At which biaxial strain in the (001) plane does the mean nearest-neighbour distance of Ga2SbP (P-4m2) reach 2.507 Å, within 0.003 Å? We answer this with PBE calculations in VASP 6.6.1. Our calculations admit no settings other than -2.4, -1.2, 0, +1.2 and +2.4 %.

At 0 %, the starting point, the calculation yields 2.496 Å. The value so far is too low. Since stretching a crystal usually moves its atoms apart, the next run moves to +2.4 %, which gives 2.523 Å. A straight line through the last two runs reaches the target at about +1.0 %. The nearest available setting is +1.2 %, and it gives 2.509 Å. With 2.509 Å at +1.2 %, we reach the target. The search takes three runs in all.